This search goes through 13 crystals of three elements, calculating the density of each in turn with SevenNet-0 in SevenNet, until one reaches 8.914 g/cm³ within 0.200 g/cm³. Known values of mean atomic mass for the candidates are as follows.

```
candidate          mean atomic mass (u)
ZrPtSi (P4/nmm)                  104.80
Nb6GaPb (Pm-3)                   104.29
Si3Ge4Pb (Amm2)                   72.75
Ti3SiO8 (R-3)                     24.97
BaRu2As2 (I4/mmm)                 97.86
Si3GeC2 (C2)                      30.15
NbAlRu2 (Heusler)                 80.51
Be3HgS4 (P3m1)                    44.48
La2InNi2 (P4/mbm)                102.01
ZrSeO (P2_13)                     62.06
FeNi6Pt (Cmmm)                    75.39
Zn3CdSe4 (Pmm2)                   78.05
Co2NiRh3 (R32)                    80.88
```

For crystals of three elements, a higher mean atomic mass has mostly gone with a higher density in earlier results. The choice is guided by that.

For Ti3SiO8, the first candidate, the density is 4.563 g/cm³. Below target, so the search moves to a higher mean atomic mass: Si3Ge4Pb at 72.75 u gives 4.912 g/cm³. That is too low, so a crystal with a higher mean atomic mass is next: ZrPtSi, whose mean atomic mass is 104.80 u. It gives 9.014 g/cm³. With a result matching 8.914 g/cm³, this crystal is the one looked for. It took three runs.